### Search for a given elastic constant C13 among crystals of space group R3m

The aim is to identify, among 12 crystals of space group R3m, a crystal whose elastic constant C13 is 46.07 GPa within 3.00 GPa. Calculations with PBEsol in VASP are performed on one candidate at a time. For each candidate the formation energy is known from prior calculations, as set out below.

```
candidate   formation energy (eV/atom)
ZnHgSe2                         -0.402
Al4PN3                          -1.030
Zn2TeS                          -0.530
LiAsSe2                         -0.518
TiNbC                           -0.605
GeSn3S4                         -0.405
HgCdSe2                         -0.377
Zn2BeS3                         -0.867
AlGa2In2P5                      -0.325
In5SbP4                         -0.141
Y2ScInN4                        -1.397
AlInAs2                         -0.293
```

Earlier results for crystals of space group R3m show that those with a higher formation energy mostly have a lower elastic constant C13, and this tendency guides the choice of candidates.

For LiAsSe2, the first candidate, the elastic constant C13 is found to be 20.76 GPa.

This result is too low, so a crystal with a lower formation energy is taken next: Zn2BeS3, whose formation energy is -0.867 eV/atom. It gives 47.72 GPa.

This crystal is therefore the one sought, and the search concludes.